The question is which biaxial strain in its plane gives WTeSe (single layer) a mean nearest-neighbour distance of 2.6037 Å, within a tolerance of 0.0010 Å. Each step is a calculation with MS2, carried out in VASP. Because runs can only be performed at 0, +1, +2 and +3 %, the question comes down to choosing among these settings.

The search begins at +3 %, where the result is 2.6065 Å.

So far the result is too high. Physics offers a guide here: stretching a crystal usually moves its atoms apart. Following that hint, the next run uses +2 % and yields 2.5996 Å.

The search closes without a match. The target of 2.6037 Å lies between the results for +2 % and +3 %, two adjacent settings, but both miss by more than the tolerance allows. Of the pair, +3 % comes nearest with 2.6065 Å. Interpolating linearly between them puts the target at about +2.6 %.